# Biaxial strain in the (001) plane as a means of setting the mean nearest-neighbour distance of RbW2O6 (Fd-3m)

At which biaxial strain in the (001) plane does the mean nearest-neighbour distance of RbW2O6 (Fd-3m) reach 2.044 Å, within 0.001 Å? This was determined by LDA calculations in Quantum ESPRESSO. Only the following settings can be computed: -1.6, -0.8, 0, +0.8 and +1.6 %.

At 0 %, the initial calculation yields 2.060 Å. The result up to this point is too high. Given that stretching a crystal usually moves its atoms apart, the setting -0.8 % is taken next, and it gives 2.052 Å. A linear estimate from the last two results places the target near -1.60 %, so the next run is made at -1.6 %, yielding 2.044 Å. The result is within the tolerance, so no further runs are needed. The search required three runs in total.